### A wanted mean nearest-neighbour distance for NaMoO2 (R-3m), reached by changing the biaxial strain in the (11-20) plane

Search over biaxial strain in the (11-20) plane for NaMoO2 (R-3m). Target mean nearest-neighbour distance: 2.172 Å within 0.001 Å. Each run is a PBEsol calculation in VASP 6.6.1. Calculations can be done for -0.75, 0, +0.75 and +1.5 % and for no other settings.

Run 1, at 0 %: 2.163 Å.
Current value: too low. Since stretching a crystal usually moves its atoms apart, the search moves toward +1.5 %. The run at +1.5 % gives 2.171 Å.
The target was 2.172 Å. This result is within the tolerance. No further runs are needed.